### Band gap among crystals of three elements

We look among 11 crystals of three elements for one with a band gap of 2.27 eV, within 0.10 eV. Each candidate is calculated separately with TASK in VASP. Keep in mind that the geometries come from an r2SCAN relaxation carried out beforehand.

The following table gives the known mean atomic mass of each candidate.

```
candidate,structure,mean atomic mass (u)
CdSnO3,R32,55.8
CuSbS2,Pnma,62.4
GaIn2Bi3,I-4m2,154.4
CdGeP2,P-4m2,61.7
MnCr3Ga2,Amm2,58.4
ScInN2,Pmmn,46.9
Pt3SnTe8,P2/m,143.7
MnCrGa,I4mm,58.9
ScGa5N6,P-4m2,39.8
Ga2InP3,Imm2,57.9
AlGa4P5,I-4m2,46.1
```

What we know from crystals of three elements is that a higher mean atomic mass tends to come with a smaller band gap. The choice of candidates follows from this.

Our first candidate, MnCrGa, gives 0.00 eV. The result is below target, so ScGa5N6, with a lower mean atomic mass of 39.8 u, is next. It gives 2.81 eV. From the last two results, a linear estimate gives a mean atomic mass of about 43.5 u. Among the crystals not yet calculated, AlGa4P5 is closest with 46.1 u. Its result is 2.35 eV. This is the crystal that meets the target of 2.27 eV, so the search is complete.